We look among 9 crystals of space group Amm2 that contain fluorine for one whose formation energy is −0.61 eV/atom, to within 0.09 eV/atom. Each candidate is calculated separately with PBEsol in the unnamed plane-wave code. The mean atomic mass of every candidate is already known:

```
candidate	mean atomic mass (u)
Cs3V2CrF12	43.37
Cs3Ti2CrF12	43.02
MgCuH3F	18.31
MgCdH3F	26.46
RbAgB2F8	30.58
Cs3VCr2F12	43.42
Cs3Mn2CrF12	43.81
MgZnH3F	18.62
MgHgH3F	41.15
```

In earlier results for crystals of space group Amm2 that contain fluorine, mean atomic mass and formation energy mostly move in opposite directions: a higher mean atomic mass, a lower formation energy. That tells us where to look.

1. Starting with MgCdH3F, we get a formation energy of −0.71 eV/atom.
2. The result is below the target, so we move to a lower mean atomic mass. MgZnH3F has 18.62 u and gives −0.74 eV/atom.
3. That is further off, although the mean atomic mass of MgZnH3F pointed the other way. So the mean atomic mass is only a guide. The search continues. Since that is too low, we pick a crystal with a lower mean atomic mass, namely MgCuH3F at 18.31 u. It gives −0.63 eV/atom.

That matches the target of −0.61 eV/atom, so this crystal is the one, found after three runs.